For BaYSe2F (P4/mmm), the task is to find the biaxial strain in the (001) plane at which the birefringence comes to -0.413, give or take 0.001. The runs were done with LDA in VASP 6.6.1. Before these calculations, the structures were relaxed with r2SCAN, which is a different method from the one used for the values here. Keep in mind that we can only run the calculations at -3, -2, -1 and 0 %, so the answer has to be one of those settings.

The first run, at 0 %, gives -0.399. Starting at an extreme setting has a useful consequence here: the value was too high, so every remaining candidate lies on the same side. The next run used -2 % and returned -0.412. This result is within the tolerance, which ends the search.